For MnFe2 (CdI2 type), we search for the biaxial strain in the (10-10) plane that brings the Fermi velocity to 2.68 ×10⁵ m/s within 0.01 ×10⁵ m/s. Each run is a PBEsol calculation in FLEUR MaX-R8.1. We took the structures as relaxed with PBE and did not relax them again. Keep in mind that calculations can be run only at -1.5, -0.75, 0 and +0.75 %, so the answer has to be one of these settings.

The first run, at 0 %, gives 2.65 ×10⁵ m/s.

This is too low, and one run does not tell us which way to go, so a second run is made at +0.75 %. It gives 2.60 ×10⁵ m/s.

Following a straight line through the last two runs leads to roughly -0.45 %. The closest available setting, -0.75 %, yields 2.68 ×10⁵ m/s.

The result lies within the tolerance, which completes the search after three runs.